Screening crystals of space group P6/mmm by transverse speed of sound

Out of 9 crystals of space group P6/mmm, we want one whose transverse speed of sound comes to 3.377 km/s, with a tolerance of 0.080 km/s. The transverse speed of sound is computed with PET-OMat-S in UPET 0.3.1, one candidate after another.

For every candidate, the mean atomic mass is known beforehand and listed here.

\begin{tabular}{lr}
\hline
candidate & mean atomic mass (u) \\
\hline
YB2 & 37 \\
ZrCo3P2 & 55 \\
LaRh5 & 109 \\
LaPd2Ge3 & 95 \\
LaYAl4Rh6 & 79 \\
FeNiGe2 & 65 \\
ZrCo6Si6 & 47 \\
LaRu3Sn2 & 113 \\
LaPd2Si3 & 73 \\
\hline
\end{tabular}

Earlier results for crystals of space group P6/mmm show that those with a higher mean atomic mass mostly have a lower transverse speed of sound. We use this to guide the choice. The first candidate is FeNiGe2, and its transverse speed of sound comes out as 2.982 km/s. Since the result is too low, the next candidate should have a lower mean atomic mass. We take ZrCo3P2 (55 u) and get 3.249 km/s. Fitting a straight line to the last two results gives a mean atomic mass of about 50 u. The best match left is ZrCo6Si6 (47 u), which comes out at 4.373 km/s. The search stops here with no hit. Judging from the results and the selection rule, the mean atomic mass of the wanted crystal should lie between 47 u and 55 u, and no candidate left on the list has a mean atomic mass in that window. For reference, the nearest value came from ZrCo3P2: 3.249 km/s.